### Pressure required for a given minimum direct gap in Cs2CdSeSO6 (R3m)

The pressure giving a minimum direct gap of 4.21 eV ± 0.03 eV for Cs2CdSeSO6 (R3m) is sought. Runs are made with r2SCAN in GPAW. No settings other than 0, 1.5, 3 and 4.5 GPa can be run.

At 1.5 GPa, 4.14 eV is obtained.

Too low, but one run does not show which way to go. At 3 GPa, 4.27 eV is obtained.

No available setting reaches 4.21 eV within the tolerance. The target falls between the results at 1.5 GPa and 3 GPa, two neighbouring settings. Of these, 3 GPa is closer, with 4.27 eV. A linear estimate between the two results places the target at about 2.3 GPa.